Which of these 13 crystals of space group R3m reaches a Debye temperature of 624.8 K (within 30.0 K)? We check one candidate after another with PET-MAD-S 1.6 calculations in UPET 0.3.1. We start from the volume per atom of the candidates, which earlier calculations have already provided.

```
candidate  volume per atom (Å³)
Bi7As                     35.12
In5As2P3                  26.77
In5SbAs3P                 29.07
Ti4VC2N3                   9.60
NbSiC2                    12.19
Ti4TaC2N3                 10.02
NaYTeSe                   28.44
Si4GeC5                   10.66
Ag4PbP10                  21.40
Hg5Te3Se2                 33.23
Y2ClF                     23.78
ZnGeN2                    11.52
Ga3In2P5                  22.40
```

In earlier results for crystals of space group R3m, the crystals with a lower Debye temperature were mostly the ones with a larger volume per atom, so we use the volume per atom to guide the search.

Our first calculation is for Hg5Te3Se2. The result is 120.2 K.

The result is below the target, so we move to a smaller volume per atom and try NbSiC2, at 12.19 Å³. It gives 643.8 K.

This is close enough to the target of 624.8 K, so the search ends with this crystal after two runs.